The question is at which biaxial strain in the (100) plane the band gap of Si3GeO8 (C2/m) reaches 4.1 eV, within 0.1 eV. I answer it with PBE calculations in SIESTA. I can run the calculations only at the following settings: -3, -1.5, 0, +1.5 and +3 %.

My first calculation is at 0 %, with a result of 3.4 eV. The result falls short of the target. To see which way to move, I make a second run at +3 %, which gives 2.8 eV.

From a straight line through the last two results, I expect the target near -3.5 %. At -3 %, the nearest setting I can use, the result is 4.1 eV. This is close enough to 4.1 eV, so no further run is needed.

The table below lists all runs described above, in the order in which I made them.

| strain (%) | band gap (eV) |
|---|---|
| 0 | 3.4 |
| 3 | 2.8 |
| -3 | 4.1 |